Candidates are drawn from 8 sheets that contain cadmium, and for each in turn the ionisation energy is calculated with WC in GPAW. The aim is a value of 6.23 eV, within 0.02 eV. The crystal structures had previously been relaxed with PBEsol. The band gap of each candidate is known from earlier calculations and is listed below.

| candidate | band gap (eV) |
|---|---|
| CdBi2S4 | 1.02 |
| MnCdBr4 | 1.80 |
| MnCdBr2Cl2 | 1.98 |
| CdBiSe2Cl | 0.72 |
| CdBiS2Cl | 1.20 |
| CdS | 0.75 |
| CdBiClO2 | 3.22 |
| MnCdCl4 | 2.07 |

In earlier results for sheets that contain cadmium, those with a larger band gap have mostly shown a higher ionisation energy. The search makes use of this.

The first candidate is MnCdBr4, with an ionisation energy of 5.90 eV. The result falls short of the target. The next candidate is therefore MnCdCl4, whose band gap is larger at 2.07 eV, and it yields 6.23 eV. That result is within the tolerance, and this crystal is therefore the one sought.